Calculations with LDA in CP2K 2026.2 are run on one candidate at a time to find which of 13 crystals that contain scandium has a minimum direct gap of 2.4 eV, within 0.1 eV. For each candidate, the mean nearest-neighbour distance from earlier calculations is as follows.

| candidate | structure | mean nearest-neighbour distance (Å) |
|---|---|---|
| Sc2GeTe2Se2 | Imm2 | 2.659 |
| ScAlIn2N4 | P3m1 | 2.022 |
| ScAl2GaO6 | P-3m1 | 1.884 |
| ScAlGaInN4 | Cm | 2.109 |
| CaLaScO4 | I4mm | 2.018 |
| ScAl2In2N5 | R3m | 1.964 |
| ScAsO4 | I4_1/amd | 1.760 |
| Y6ScGaN8 | C2/m | 2.317 |
| ScB5N6 | P-62m | 1.498 |
| ScInN2 | I4_1/amd | 2.211 |
| ScGaCu2O4 | C2/m | 1.873 |
| Sc2AlInN4 | P2/m | 2.159 |
| Sc2SnPbO6 | R-3 | 2.068 |

Among crystals that contain scandium, a larger mean nearest-neighbour distance has mostly gone with a smaller minimum direct gap in earlier results. The choice follows this. A first calculation, for ScGaCu2O4, gives 1.4 eV. The last result is too low, so a crystal with a smaller mean nearest-neighbour distance comes next: ScB5N6, at 1.498 Å. It gives 2.4 eV. That matches the target of 2.4 eV within the tolerance, so this is the crystal looked for, found after two runs.